# Finding the biaxial strain in the (11-20) plane that gives Sr6Li2SbAsO12 (R-3) a chosen strain normal to the plane

This section searches for the biaxial strain in the (11-20) plane that brings the strain normal to the plane of Sr6Li2SbAsO12 (R-3) to −0.5 %, to within 0.1 %, using PET-OMat-S calculations in UPET. Calculations can be run only at the settings -1.6, -0.8, +0.8 and +1.6 %, so the answer has to be taken from among these values.

A first run is made at −1.6 %. It gives 1.0 %. It is known that a crystal that is stretched in a plane usually gets thinner across it. As the value obtained so far is too high, the search moves to −0.8 %, and the result there is 0.5 %. A straight line through the last two runs reaches the target at about +0.80 %. The nearest available setting is +0.8 %, which gives −0.5 %. This is close enough to the target to fall within the tolerance, and the search finishes with three runs.

The table below lists every run described above, in the order in which it was made.

| strain (%) | normal strain (%) |
|---|---|
| −1.6 | 1.0 |
| −0.8 | 0.5 |
| 0.8 | −0.5 |